For NbMoS4 (P-6m2), we look for the strain along [11-20] under uniaxial stress at which the volume per atom comes to 17.92 Å³ within 0.02 Å³. All runs use PBE+D3(BJ) and are done in VASP. Runs can be done at -1.5, -0.75, 0, +0.75 and +1.5 %, but not at any setting in between or beyond.

We start at +1.5 % and get 18.09 Å³.

Physics helps here: stretching a crystal usually gives it more volume. As the current value is too high, we move to 0 %. The result is 17.93 Å³.

That meets the target of 17.92 Å³. The search is complete after two runs.